**Pressure needed for a target volume per atom in Al3NiRu (I4mm)**

At which pressure does the volume per atom of Al3NiRu (I4mm) reach 12.77 Å³, within 0.03 Å³? Calculations with PET-OMat-S in UPET 0.3.1 answer this. The data set covers 0, 2.5, 5 and 7.5 GPa and no other settings.

The first run, at 5 GPa, gives 12.94 Å³.

Because pressure lowers the volume per atom, a value that is too high calls for a move to 7.5 GPa. The run with 7.5 GPa gives 12.76 Å³.

The target is met within the tolerance. The search ends after two runs.

Interpolating between the runs gives about 7.36 GPa for exactly 12.77 Å³.